## Selection of films that contain aluminium with a given electron affinity

Among 10 films that contain aluminium, a crystal with an electron affinity within 0.050 eV of 4.782 eV is sought. Each candidate is calculated in turn with PBE, using GPAW. The structures used here had been relaxed with r2SCAN in a previous step. Values of the band gap for all candidates were available from earlier calculations and are collected below.

| candidate | crystal structure | film | band gap (eV) |
|---|---|---|---|
| Al2SbP(110) | – | 9 Å, P at the surface | 0.77 |
| AlInSbP(11-20) | R3m | 6.4 Å | 0.46 |
| AlGa2SbAs2(100) | I-4m2 | 8.2 Å | 0.78 |
| Al4GaAs5(010) | Cm | 6.0 Å | 0.39 |
| Al3AsPN(11-20) | P3m1 | 5.5 Å | 0.65 |
| AlGaBAs3(11-20) | P3m1 | 3.8 Å | 1.67 |
| AlGa2N3(100) | Imm2 | 6.3 Å | 1.96 |
| Al2SbAs(110) | – | 9 Å, As at the surface | 0.92 |
| Al2GaAs3(11-20) | P3m1 | 6.0 Å | 0.38 |
| AlInP2(100) | Pmn2_1 | 4.0 Å | 2.13 |

Among films that contain aluminium, a larger band gap has mostly gone with a smaller electron affinity in earlier results, and the search uses this as a guide.

The first candidate is Al2SbP(110), with an electron affinity of 4.295 eV. The value is too low, so we turn to Al2GaAs3(11-20), whose band gap is smaller at 0.38 eV. Its result is 4.794 eV. This result lies within the tolerance, so this crystal is the one looked for.